Which of 12 crystals that contain copper has a transverse speed of sound of 3.1 km/s, to within 0.1 km/s? We calculate the transverse speed of sound with PBE in the unnamed plane-wave code, one candidate at a time.

The table below lists the mean atomic mass of each candidate, which is already known.

| candidate | structure | mean atomic mass (u) |
|---|---|---|
| LiCuO2 | C2/m | 25.62 |
| Li2CuWMoO8 | P1 | 37.32 |
| LaZr2CuO6 | P4/mmm | 48.09 |
| TiAlCu2 | P4/mmm | 50.49 |
| CuPtSn2 | P-3m1 | 124.01 |
| InCu2Ag | P4/mmm | 87.45 |
| LiIn2CuS4 | I-4 | 53.55 |
| AlCuSe2 | I-42d | 62.12 |
| ZnCuO2 | P3m1 | 40.23 |
| NaCuO2 | C2/m | 29.63 |
| AlInCu2Se4 | I-4 | 73.10 |
| In2CuAgSe4 | I-4 | 89.62 |

We let earlier results for crystals that contain copper guide the choice. In those, a higher mean atomic mass mostly came with a lower transverse speed of sound.

We begin with ZnCuO2, for which the calculation gives 2.4 km/s.

Too low, then, and so the next candidate should have a lower mean atomic mass. We take LiCuO2 (25.62 u) and find 3.0 km/s.

This is the crystal we were looking for, and the search ends here after two runs.